Control of band gap in MgO (rock salt) by thickness of a film with (001) faces

We seek the thickness of a film with (001) faces for which the calculated band gap of MgO (rock salt) equals 3.951 eV within 0.020 eV. All runs use r2SCAN in VASP. All calculations used structures previously relaxed with PBE. Calculations are available only at the following settings: 4.2, 8.5, 12.7 and 17 Å.

The first run, at 12.7 Å, gives 4.261 eV.

The value is too high. To learn which way it moves, a second run is made at 4.2 Å, and the result is 3.939 eV.

This agrees with the target of 3.951 eV to within the tolerance, which ends the search after two runs.